### Selecting from films with (11-20) faces by electron affinity

The task is to find, among 13 films with (11-20) faces, the one with an electron affinity of 3.829 eV within 0.080 eV. Calculations with PBEsol in CP2K treat the candidates one by one. Before these calculations, a relaxation with PBE fixed the crystal structures.

Earlier calculations give the band gap of each candidate, as the following table lists.

```
candidate,crystal structure,film,band gap (eV)
Si2Ge3Sn(11-20),P3m1,"6.1 Å, H-capped",1.34
AlCuTe2(11-20),R-3m,4.0 Å,1.88
MgZnSe2(11-20),P3m1,6.2 Å,2.37
SrSnSe2(11-20),R-3m,8.8 Å,1.49
LuYBiAs(11-20),R3m,4.2 Å,0.63
Al3GaPN3(11-20),P3m1,8.2 Å,0.98
LiBiO3(11-20),R-3c,5.5 Å,0.36
ZnGeN2(11-20),P3m1,6.4 Å,0.40
AlN(11-20),wurtzite,11.0 Å,2.90
CdHgTeS(11-20),P3m1,6.7 Å,1.31
MgSiO3(11-20),R3c,7.3 Å,3.35
HgCdTe2(11-20),R3m,4.7 Å,1.58
AlIn4Sb3N2(11-20),R3m,4.1 Å,1.04
```

In earlier results for films with (11-20) faces, the electron affinity is mostly smaller when the band gap is larger. The candidates are chosen with this in mind. The first candidate is Si2Ge3Sn(11-20). Its electron affinity is 3.078 eV. That is too low, so the next candidate has a smaller band gap: LuYBiAs(11-20), with a band gap of 0.63 eV. It gives 3.736 eV. A linear estimate from the last two results places the target near a band gap of 0.53 eV. The closest candidate left is ZnGeN2(11-20), at 0.40 eV, which yields 5.041 eV. After three runs, the search stops with no crystal found. The results and the guiding rule give the wanted crystal a band gap between 0.40 eV and 0.63 eV, yet none of the untried candidates lies there. LuYBiAs(11-20) comes closest, with 3.736 eV.